**Finding the share of Ta replaced by Nb that gives TaCr2 (P6_3/mmc) a chosen lattice parameter a**

Using the unnamed code with r2SCAN, we search for the share of Ta replaced by Nb at which TaCr2 (P6_3/mmc) reaches a lattice parameter a of 4.872 Å, within 0.001 Å. Calculations are available only at the following settings: 0, 25, 50, 75 and 100 %.

A first run at 100 % yields 4.881 Å. Since the first run already sat at one end of the range of settings and its value was too high, the remaining candidates all lie on one side of it. Of these, 50 % comes next, and it gives 4.875 Å.

If we draw a straight line through the last two results, it meets the target near 25 %. We run at 25 %, the closest setting available, and obtain 4.872 Å. This is within the tolerance of the target, so the search ends here.